At which pressure does ScAlGa2N4 (P3m1) have a density of 4.650 g/cm³, within 0.020 g/cm³? To find out, we run PBE calculations in VASP 6.6.1 at several settings. Calculations are available only at 0, 4, 8 and 16 GPa, so the answer has to be chosen from among these settings.

The search opens with a run at 0 GPa, which gives 4.553 g/cm³. As the value we have is too low, we use the fact that pressure raises the density to decide where to go next. This points to 8 GPa, for which the calculation gives 4.762 g/cm³. A linear estimate based on the last two runs gives about 3.7 GPa. The nearest possible setting, 4 GPa, yields 4.661 g/cm³. That is close enough to the target, and the search is complete after three runs.